# Finding the biaxial strain in the (0001) plane at which ZrBr (R-3m) attains a chosen volume per atom

This section concerns the biaxial strain in the (0001) plane needed for the volume per atom of ZrBr (R-3m) to reach 25.2 Å³, within a tolerance of 0.1 Å³. I ran PBE+D3(BJ) calculations in VASP at successive settings. Calculations can be carried out only at the following settings: 0, +0.8, +1.6 and +2.4 %.

The first run, at 0 %, gave 24.6 Å³.

Given that stretching a crystal usually gives it more volume, and that the value so far was too low, the appropriate next setting was +1.6 %. At this setting I found 25.2 Å³.

The result agrees with the target within the tolerance, and the search was complete after two runs.